I am searching for the strain along [001] under uniaxial stress that brings the transverse strain of B2PN (Cm) to −0.6 %, within 0.1 %. Each run is a SevenNet-0+D3(BJ) calculation in SevenNet. I can only run the calculations at -2.4, -1.2, +1.2 and +2.4 %.

The first run, at −2.4 %, gives 0.7 %. Result is too high. From physics, a crystal that is stretched in one direction usually shrinks across it. Next I ran +1.2 %, and it gave −0.3 %. The linear estimate from the last two runs is about +2.3 %. I used +2.4 %, the closest setting, and got −0.7 %. This is within tolerance, so the search ends after three runs.

For the record, these are all the runs in the order they were made.

| strain (%) | transverse strain (%) |
|---|---|
| −2.4 | 0.7 |
| 1.2 | −0.3 |
| 2.4 | −0.7 |